To find the pressure at which the density of Si2GeO6 (C222) is 2.900 g/cm³, within 0.010 g/cm³, I ran a series of calculations with PBEsol in VASP 6.6.1. I should add that I can only run the calculations at 0, 3, 6 and 9 GPa and at nothing in between.

My starting point was 0 GPa, and the result there was 2.830 g/cm³.

Since the value was too low and pressure raises the density, the sensible next step was 3 GPa. It gave 2.902 g/cm³.

Since this lies within the tolerance, the search was complete after two runs.